Search of crystals of space group R3m that contain phosphorus for a target effective electron mass

This memo records a search among 10 crystals of space group R3m that contain phosphorus for an effective electron mass of 0.045 mₑ within 0.010 mₑ, calculating one candidate at a time with PBE+D3(BJ) in CP2K. The crystal structures were relaxed beforehand with a different method, PBEsol. Candidate minimum direct gaps from earlier calculations are tabulated below.

```
candidate,minimum direct gap (eV)
LiInPI,1.009
In7AsP6,0.332
B2SbP,1.559
Li2Mg2PN,0.501
Al5As2P3,2.315
Al2AsP,2.210
Al4InP5,2.046
Ga5As3P2,0.858
Ga5As4P,0.630
Al4InAs3P2,1.164
```

Among crystals of space group R3m that contain phosphorus, minimum direct gap and effective electron mass mostly rise together in earlier results: a larger minimum direct gap goes with a larger effective electron mass. The search uses this.

Candidate 1: Al4InP5. Result: 0.340 mₑ. The result is above the target, so the next candidate has a smaller minimum direct gap: Ga5As4P, at 0.630 eV. It gives 0.043 mₑ. This crystal meets the target of 0.045 mₑ within tolerance. The search ends after two runs.